Search among 11 crystals of space group P4/mmm for a minimum direct gap of 1.25 eV (tolerance 0.08 eV). Each candidate run separately, PBEsol in the unnamed code. Formation energy for each candidate, from earlier calculations:

```
candidate    formation energy (eV/atom)
HfTi2Pb3O9                       -2.408
BaHfAl2O6                        -2.951
InSb2BrO4                        -1.376
Ba4Zr3HfO12                      -3.392
Sc2GaN3                          -1.372
SrCaO2                           -2.877
BaZrGa2O6                        -2.299
SrTi2SnO6                        -2.768
KTlPb2I6                         -0.832
Ti2SnPbO6                        -2.324
Ba2CaTi3O9                       -3.208
```

Among crystals of space group P4/mmm, those with a higher formation energy have mostly had a smaller minimum direct gap in earlier results, so the search uses formation energy as a guide. InSb2BrO4 first. Result 1.66 eV. Too high, so the search moves to a higher formation energy. KTlPb2I6, with -0.832 eV/atom, gives 1.30 eV. This crystal fits. No further candidates checked.